The task: find the share of Nb replaced by Ta at which the lattice parameter a of Nb2CN (P4/mmm) comes to 3.133 Å, within 0.001 Å. The runs use r2SCAN in the unnamed plane-wave code. The choice of settings is fixed. Calculations can be done at 0, 25, 50, 75 and 100 %, and at no other values.

The first run, at 100 %, gives 3.131 Å. At the end of the range, the first run gave a value that is too low. That leaves settings on one side only. Next is 50 %, which gives 3.137 Å. Draw a straight line through the last two results. It hits the target at about 83 %. We run the nearest setting, 75 %, and get 3.133 Å. It meets the tolerance. In total the search took three runs.